For GaAlN2 (P3m1) I looked for the strain along [0001] under uniaxial stress that gives a band gap of 2.482 eV, accepting a deviation of up to 0.010 eV. The calculations were done with PBE in VASP. Only the following settings can be run: -1.5, -0.75, 0, +0.75 and +1.5 %.

A first calculation at -0.75 % yields 2.605 eV. The result lies above the target. To see which way the value moves, I made a second run at +0.75 %. It comes out at 2.479 eV. This value is acceptable, and I stopped the search. Exactly 2.482 eV would need about +0.714 %, interpolated between the runs.